Crystals of two elements: screening for a given cohesive energy

Which of these 11 crystals of two elements has a cohesive energy of 7.0 eV/atom, within 0.2 eV/atom? I calculated the cohesive energy with PBEsol in the unnamed plane-wave code, one candidate at a time. From earlier calculations I have the volume per atom for every candidate:

```
candidate     structure  volume per atom (Å³)
TiS2              Fd-3m                 18.56
WP2              Cmc2_1                 14.47
ZnS              P6_3mc                 19.21
Li2S       antifluorite                 15.07
AlCl3              C2/m                 24.19
WP2                C2/m                 14.42
AlIr          CsCl type                 13.36
ZrRu          CsCl type                 16.88
TaP              I4_1md                 15.44
Ag2S               Cmcm                 19.39
MoS2              P-3m1                 17.45
```

I chose the next candidate using a trend from earlier results for crystals of two elements: where the volume per atom is larger, the cohesive energy is mostly lower. The first candidate is Li2S, and its cohesive energy comes out as 3.6 eV/atom. To bring the value up I chose AlIr, with a smaller volume per atom (13.36 Å³). It gives 7.0 eV/atom. This is the crystal I was looking for, so the search ends here.